At what biaxial strain in the (100) plane does the volume per atom of BaTiO3 (Amm2) come to 14.120 Å³ (within 0.040 Å³)? To find out, we ran revPBE calculations in SIESTA 5.4.2. Only a fixed set of settings is available for runs, namely -2.4, -1.2, 0, +1.2 and +2.4 %.

At 0 %, the first calculation gives 13.875 Å³. Given that stretching a crystal usually gives it more volume, and with the last value too low, the search moves on to +1.2 %. That run gives 14.099 Å³. With that, the result is inside the tolerance and no further runs are needed.